We want the strain along [0001] under uniaxial stress at which WO3 (P6/mmm) has a density of 6.43 g/cm³, to within 0.01 g/cm³. The runs below use PET-OMAD-S in UPET. For this question, the choice is limited to -1.6, -0.8, 0, +0.8 and +1.6 %, since those are the only settings at which runs are possible.

We start at +1.6 %. This gives 6.31 g/cm³. At this point the result is too low. It is known that stretching a crystal usually lowers its density. Following that, the next run uses 0 %, and the value there is 6.39 g/cm³. The last two runs suggest, by a straight line, a setting of about -0.80 %. At -0.8 %, the closest available, the result is 6.44 g/cm³. That result is close enough to the target, and the search ends.